We look for a crystal among 14 crystals that contain mercury whose mean nearest-neighbour distance is 1.499 Å, to within 0.040 Å. Candidates are calculated one by one with MACE-MPA-0 in MACE.

The table below gives the mean atomic mass of every candidate, which is known beforehand.

| candidate | mean atomic mass (u) |
|---|---|
| Zn3HgTeS3 (Cm) | 77.56 |
| Cd3Hg2Te5 (R3m) | 137.64 |
| Li4MgHg3 (Im-3m) | 81.73 |
| Zn3HgS4 (P3m1) | 65.62 |
| Ga2HgPb2O6 (R-3m) | 77.31 |
| ZnHgSeS (Pmm2) | 94.25 |
| Ca2Hg2TeC (P-6) | 103.49 |
| GaHgS2Cl (P2/m) | 73.98 |
| Mg2Hg2SeS3 (R3m) | 78.12 |
| MnHgS2 (P3m1) | 79.91 |
| CuHgC2O6 (R-3) | 38.42 |
| TiAg2HgO4 (P-3m1) | 66.02 |
| NaCu2AuHg2I8 (F222) | 125.96 |
| Hg2TeSe (R3m) | 151.94 |

We rely on a trend seen in earlier results for crystals that contain mercury. Those with a higher mean atomic mass mostly have a larger mean nearest-neighbour distance.

First we calculate Hg2TeSe, which gives 2.765 Å. The result lies above the target, so the search moves to a lower mean atomic mass. Zn3HgS4, at 65.62 u, gives 2.383 Å. The value is too high, which points to a lower mean atomic mass. The next choice, CuHgC2O6 at 38.42 u, yields 1.492 Å. This crystal meets the target of 1.499 Å, and the search stops after three runs.